This memo records a search for the thickness of a film with (100) faces at which IrO2 (rutile) has a mean nearest-neighbour distance of 1.9667 Å, within 0.0005 Å, using PBE in VASP. Calculations can be carried out for 4.5, 6.8, 9.1 and 11.4 Å only, and at no other setting.

A first calculation at 6.8 Å returns 1.9695 Å.

Too high. To establish the direction, the next run is at 4.5 Å, which gives 1.9664 Å.

This satisfies the tolerance, so no further runs are needed. Total: two runs.